### Selection of crystals of space group P-6m2 by longitudinal speed of sound

Among 15 crystals of space group P-6m2, one is sought whose longitudinal speed of sound equals 3.6 km/s, to within 0.2 km/s. Candidates are calculated one after another with PET-OMAD-S, using UPET.

The following table lists the candidates together with their mean atomic mass, which is already known.

```
candidate  mean atomic mass (u)
Nb2SiC                    56.48
SrCa7                     46.02
ZnHgPd6                  113.06
La2Y2Si3                  77.13
ZrTiGe2                   71.09
HfNbN2                    74.85
SiC                       20.05
Zr4AlIn                   84.45
HfNbV2N4                  53.66
WMo2C3                    68.63
NbVN2                     42.97
Cu2BiSb                  114.46
Pd2TeSe                  104.85
Sc7Ti                     45.32
KIn6Cu4                   89.29
```

The choice of candidates rests on earlier findings for crystals of space group P-6m2, according to which their mean atomic masses and longitudinal speeds of sound mostly vary in opposite directions.

The first calculation concerns ZnHgPd6 and yields a longitudinal speed of sound of 4.2 km/s.

As the result is too high, Cu2BiSb is chosen next, its mean atomic mass of 114.46 u being higher. It produces 3.6 km/s.

This crystal is therefore the one sought, and the search concludes.